The task: find the biaxial strain in the (100) plane that gives TiSi (Pnma) a density of 4.202 g/cm³, within 0.006 g/cm³. We calculate with MACE-MPA-0 in MACE. Only a fixed set of settings is available: 0, +1, +2 and +3 %.

The first run, at 0 %, gives 4.284 g/cm³. Physics points the way here: stretching a crystal usually lowers its density. With the value too high, we pick +2 %. The result is 4.201 g/cm³. This meets the target of 4.202 g/cm³. The search ends. We interpolate between the runs. Exactly 4.202 g/cm³ comes at about +1.98 %.